### Finding the biaxial strain in the (11-20) plane that gives Zn2CdS3 (P3m1) a chosen minimum direct gap

In this search, the setting that changes is the biaxial strain in the (11-20) plane, and the goal is a minimum direct gap of 3.126 eV for Zn2CdS3 (P3m1), within 0.010 eV. All runs use PBE0@PBE in GPAW. Before these calculations, each structure was relaxed with another method, PBEsol. The calculations can only be carried out at a fixed set of settings, namely 0, +0.8, +1.6 and +2.4 %.

A first calculation at 0 % yields 3.307 eV.

The first run already used a setting at one end of the available range, and its result came out too high. That leaves only settings on one side to try, so the next run uses +1.6 %. It gives 3.128 eV.

With this, the target of 3.126 eV is met within the tolerance, and no further runs are needed.